The aim of this search is to find which of 11 films that contain oxygen has an electron affinity of 5.836 eV, within 0.100 eV. The electron affinity is calculated with PBEsol in VASP 6.6.1 for one candidate at a time. For each candidate, the band gap is already known from earlier calculations. These values are listed below.

| candidate | crystal structure | film | band gap (eV) |
|---|---|---|---|
| SnSiO4(100) | Pmn2_1 | 7.4 Å | 0.6 |
| MgSnO2(010) | P2_1/m | 7.0 Å | 1.7 |
| LiAlO2(001) | P4_12_12 | 7.8 Å | 3.8 |
| InCuO2(11-20) | R3m | 3.4 Å | 0.8 |
| MgZn2O3(100) | Cmc2_1 | 14.6 Å | 1.7 |
| Sc2O3(0001) | P-3m1 | 22.2 Å | 3.6 |
| ZnCd2HgO4(11-20) | P3m1 | 8.7 Å | 0.6 |
| ZrHfO4(110) | I4_1/a | 7.1 Å | 3.5 |
| TiSnO4(010) | Cmmm | 10.0 Å | 1.6 |
| SnO2(0001) | P3_121 | 12.5 Å | 1.5 |
| TaAlO4(001) | P2/c | 9.8 Å | 3.0 |

Earlier results suggest a useful rule for films that contain oxygen: where the band gap is larger, the electron affinity is mostly smaller. The search followed this rule in choosing candidates.

Starting with TiSnO4(010), the calculated electron affinity is 5.591 eV. With the result too low, SnO2(0001) is chosen next for its smaller band gap of 1.5 eV. It gives 5.790 eV. Since this lies within the tolerance, the crystal in question is the one sought, and the search stops after two runs.